For SiGe2Sn (P3m1), the in-plane stress depends on the biaxial strain in the (0001) plane. The search seeks an in-plane stress of -1.84 GPa, within 0.20 GPa. The calculations use tblite with GFN1-xTB. Calculations are available only at -1.6, -0.8, +0.8 and +1.6 %.

The first run is made at -0.8 %. The result is -0.97 GPa. So far the value was too high. The search moved to -1.6 % because more stretching needs more tensile stress. This run gave -1.93 GPa. This is close enough to the target. The search took two runs in all.